Which biaxial strain in the (001) plane gives Sc4InN5 (C2/m) the in-plane stress we want

What biaxial strain in the (001) plane puts the in-plane stress of Sc4InN5 (C2/m) at -7.22 GPa? Within 0.60 GPa is good enough. We try settings one by one with PBE in VASP 6.6.1. We can't pick any setting we like. We can run at -1.6, -0.8, +0.8 and +1.6 %, and only there.

We start at +0.8 %. That gives 3.02 GPa.

Our value is too high. Because more stretching needs more tensile stress, the next step is -1.6 %. It gives -6.95 GPa. This one is within the tolerance. So we are finished. It took two runs.